Which of the films with (11-20) faces reaches the wanted surface energy

Which of 9 films with (11-20) faces has a surface energy of 0.19 J/m², within 0.02 J/m²? The candidates were calculated one at a time with PET-OMAD-S in UPET to answer this. Previous calculations supply the mean nearest-neighbour distance for all candidates, listed in the table that follows.

| candidate | crystal structure | film | mean nearest-neighbour distance (Å) |
|---|---|---|---|
| SrZnCdAs2(11-20) | P3m1 | 4.3 Å | 2.621 |
| CuSiAsS(11-20) | R3m | 9.4 Å | 2.212 |
| ZnHgSe2(11-20) | P3m1 | 8.3 Å | 2.451 |
| PdS(11-20) | NiAs type | 9.0 Å | 2.412 |
| In2AsP(11-20) | R3m | 4.3 Å | 2.530 |
| MgTiO3(11-20) | R-3 | 5.1 Å | 1.880 |
| LuCuS2(11-20) | P3m1 | 3.8 Å | 2.293 |
| Hg5Te3Se2(11-20) | R3m | 6.8 Å | 2.681 |
| Mg2SeS(11-20) | R3m | 10.1 Å | 2.435 |

For films with (11-20) faces, previous results indicate that the surface energy is mostly lower when the mean nearest-neighbour distance is larger, and the search made use of this. The first candidate is In2AsP(11-20), whose surface energy comes out as 0.52 J/m². Since the result lies above the target, the next candidate has a larger mean nearest-neighbour distance. It is Hg5Te3Se2(11-20), at 2.681 Å, and it gives 0.17 J/m². That matches 0.19 J/m² within the tolerance, so this crystal is the one being looked for.